### Among crystals of space group C2/m, a crystal with a given formation energy

To find which of 14 crystals of space group C2/m reaches a formation energy of -1.5983 eV/atom within 0.0700 eV/atom, calculations with SevenNet-0 in SevenNet 0.13.0 are made candidate by candidate.

The table below summarises the mean nearest-neighbour distance of the candidates, known from earlier calculations.

```
candidate,mean nearest-neighbour distance (Å)
Hf5NbN6,2.23
FeCo3,2.48
Li2NbBiO6,2.06
NaAgH2F4,1.45
ScIn2Cu3O6,1.93
ZrTi5N6,2.12
Fe3CoNi2,2.50
ZrTiSi4,2.53
Na2Cu4S3,2.42
Bi4PIO4,2.46
ScInCu2O4,1.93
Li3AlGa2O6,2.00
Ti3SiSe8,2.49
Li4Mg,2.85
```

Among crystals of space group C2/m, a larger mean nearest-neighbour distance has mostly gone with a higher formation energy in earlier results, and this guides the search.

The first candidate is Li3AlGa2O6, and its formation energy comes out as -2.2461 eV/atom.

Next, because the value is too low, comes Hf5NbN6, whose mean nearest-neighbour distance of 2.23 Å is larger. Its result is -1.6670 eV/atom.

The crystal thus meets the target within the tolerance, and the search ended.